# What share of Ta replaced by Nb brings the volume per atom of TaB (rock salt) to a target value

Which share of Ta replaced by Nb brings the volume per atom of TaB (rock salt) to 12.03 Å³, give or take 0.01 Å³? The calculations below, done with MS-PBEl in VASP, settle it. Runs were only possible at 0, 25, 50, 75 and 100 %, so the answer is limited to those points.

At 100 %, the first calculation comes out at 12.18 Å³. With the first run at the end of the range already too high, the search could only move one way. Running 75 % gave 12.13 Å³.

Linearly, the last two runs point to about 25 %. I used 25 %, the nearest setting, and got 12.03 Å³. That matches 12.03 Å³ within tolerance, so the search is done.